### A search over the biaxial strain in the (100) plane for the mean nearest-neighbour distance of Sc3Al2N5 (C2/m)

The aim of this search is to find the biaxial strain in the (100) plane at which the mean nearest-neighbour distance of Sc3Al2N5 (C2/m) reaches 2.0587 Å, within 0.0010 Å. The question is answered with PET-MAD-S 1.6 calculations in UPET. For this question, the available settings are -4.5, -3, -1.5 and 0 %. Runs at any setting in between cannot be made.

Starting at 0 %, the calculation returns 2.0877 Å. Stretching a crystal usually moves its atoms apart, as is known from physics. With the current value too high, this fixes the side on which the next setting lies, and -1.5 % was therefore run. Its result was 2.0865 Å. This moved towards the target without reaching it. Continuing in the same direction, a run at -3 % gives 2.0764 Å. By a linear estimate from the two most recent runs, the target lies at about -5.6 %. The calculation at the nearest available setting, -4.5 %, gives 2.0589 Å. This is close enough to the target to end the search, which took four runs in total.